Using r2SCAN in the unnamed plane-wave code, we calculate the elastic constant C13 of 11 crystals of space group I4/mmm one after the other until one reaches 51.3 GPa within 5.0 GPa.

The following table gives, for every candidate, the formation energy known from earlier calculations.

```
candidate,formation energy (eV/atom)
NbAl5Ni2,-0.562
TaW2,-0.119
BaO2,-2.088
TaNi3,-0.340
Al2Pt,-0.758
Al4Co2CuRu,-0.531
Sc2Zn4FeGe2,-0.358
CaCu2S2,-1.006
TiIr3,-0.644
Cr2Al,0.032
AlCu5Au2,-0.109
```

Earlier calculations on crystals of space group I4/mmm reveal a trend: the crystals with a higher formation energy mostly show a higher elastic constant C13 as well. The search follows this trend. The search starts with Al2Pt. Its elastic constant C13 is 95.1 GPa. The value lies above the target. We therefore choose CaCu2S2, with a lower formation energy of −1.006 eV/atom, and obtain 50.8 GPa. This crystal matches the target 51.3 GPa and ends the search after two runs.